Solution: choosing the biaxial strain in the (0001) plane that gives Al2GaInO6 (P-3m1) its wanted band gap

For Al2GaInO6 (P-3m1), find the biaxial strain in the (0001) plane at which the band gap comes to 2.40 eV within 0.02 eV. Each run is a calculation with PBE in Quantum ESPRESSO 7.5. Results can be obtained for -0.8, 0, +0.8 and +1.6 %, and for no other settings.

Run one is made at 0 % and gives 2.50 eV. Since the value is too high and a single run gives no direction, a second run follows at -0.8 %, with 2.60 eV. Next comes +0.8 %, the available setting nearest to +0.80 %, where a straight line through the last two runs reaches the target. It gives 2.39 eV. Since this lies within the tolerance of the target value, no further runs are needed.